For BeO (wurtzite), the question is at which pressure the lattice parameter a reaches 2.625 Å, within 0.003 Å. Calculations with LDA in ABINIT answer it one run at a time. The calculations can only be carried out at a fixed set of settings, namely 0, 5, 10 and 20 GPa.

At 0 GPa, the starting point, the result is 2.662 Å. With the current result too high, physics offers a clear hint: pressure usually shortens the lattice parameters. Following that hint, the search moves to 10 GPa, which gives 2.626 Å. The value now falls within the accepted range around the target, so the search is complete after two runs.